For Ta2NiO6 (P-1), the aim is a volume per atom of 12.458 Å³, within 0.030 Å³, and the biaxial strain in the (001) plane needed for it is sought through calculations with PBEsol in the unnamed code. Runs could be performed at -2, -1, 0, +1 and +2 % and at no other settings.

Starting at 0 %, the value obtained is 12.155 Å³. Here the value was too low, and stretching a crystal usually gives it more volume. The next setting chosen on that basis was +1 %, giving 12.304 Å³.

The last two runs, joined by a straight line, point to about +2.0 %. The closest available setting, +2 %, gives 12.461 Å³. Since this is within the tolerance of the target value, the search was complete after three runs.